## Finding the strain along [0001] under uniaxial stress that gives ScAlInN3 (P3m1) the wanted phonon-limited hole mobility at 300 K along the stress

In this exercise, the strain along [0001] under uniaxial stress is varied until the phonon-limited hole mobility at 300 K along the stress of ScAlInN3 (P3m1) lies within 1.0 cm²/(V s) of 40.6 cm²/(V s). The phonon-limited hole mobility at 300 K along the stress is calculated with PBEsol in Quantum ESPRESSO. Mobilities combine HSE06 bands (VASP) with GGA electron–phonon couplings (Quantum ESPRESSO). You may choose from 0, +1, +2 and +3 %, and no other settings are possible.

At 0 %, the first run gives 156.5 cm²/(V s). Since the starting setting was an extreme one and its result came out too high, the search can only move in one direction. Trying +2 % gives 39.9 cm²/(V s).

That is close enough to 40.6 cm²/(V s) to lie within the tolerance, so the search stops after two runs. Exactly 40.6 cm²/(V s) corresponds, by interpolation between the runs, to about +1.99 %.